At what biaxial strain in the (100) plane does the density of LiAlW2O8 (P2) reach 7.12 g/cm³, within 0.01 g/cm³? Calculations with PBE in VASP 6.6.1 were used to find out. Bear in mind that we can only look at -2.25, -1.5, -0.75 and 0 %, since those are the settings for which runs can be done here.

The first run, at -1.5 %, gives 7.05 g/cm³.

The value so far is too low. Since stretching a crystal usually lowers its density, the next setting to try is -2.25 %, which gives 7.12 g/cm³. This is within the tolerance of the target, so the search stops here after two runs.